We search among 8 crystals of space group C2 for a crystal with a longitudinal speed of sound of 6.94 km/s, within 0.07 km/s. We calculate the longitudinal speed of sound for one candidate at a time with SevenNet-0+D3(BJ) in SevenNet 0.13.0. For each candidate, the volume per atom is known from earlier calculations, as the following table shows.

| candidate | volume per atom (Å³) |
|---|---|
| K2GePbO4 | 17.60 |
| LuScSi2O7 | 12.02 |
| Al3Ga4As7 | 22.84 |
| Ga3AsP2O12 | 13.27 |
| Zn6Te5Se | 27.23 |
| ZnHg2Se3 | 24.62 |
| Ga2In3Sb5 | 32.44 |
| In4Cu3AgS8 | 21.65 |

The choice of candidates follows a trend seen in earlier results for crystals of space group C2. In these, a larger volume per atom usually comes with a lower longitudinal speed of sound.

The first candidate is ZnHg2Se3, whose longitudinal speed of sound comes out at 2.45 km/s.

This is too low, so we turn to a crystal with a smaller volume per atom: LuScSi2O7, with a volume per atom of 12.02 Å³, gives 6.96 km/s.

With this result inside the tolerance, the search identifies this crystal and concludes after two runs.